### In-plane stress of ZnSe (wurtzite) as a function of biaxial strain in the (0001) plane

We search for the biaxial strain in the (0001) plane that brings the in-plane stress of ZnSe (wurtzite) to -1.868 GPa within 0.400 GPa, using Stillinger-Weber in LAMMPS. The setup permits calculations at -3, -1.5, +1.5 and +3 % and at no other settings.

A first calculation at +1.5 % returns 1.722 GPa. The current result is too high, and more stretching needs more tensile stress. The search therefore tries -1.5 % next and obtains -1.712 GPa. That meets the target of -1.868 GPa within the tolerance, and the search stops.